At which pressure does the band gap of RbLuAsI (R3m) reach 1.716 eV, within 0.020 eV? PBE+D3(BJ) calculations in SIESTA 5.4.2 answer this. The accessible settings are limited to 0, 1, 2 and 4 GPa.

Run one, at 0 GPa: 2.036 eV. An extreme setting was tried first and returned a value above the target. The search continues on the one side left, with 2 GPa, which gives 1.877 eV. A straight line through the last two runs reaches the target at about 4.0 GPa. The nearest available setting, 4 GPa, gives 1.712 eV. That result meets the target of 1.716 eV within the tolerance. The search stops after three runs.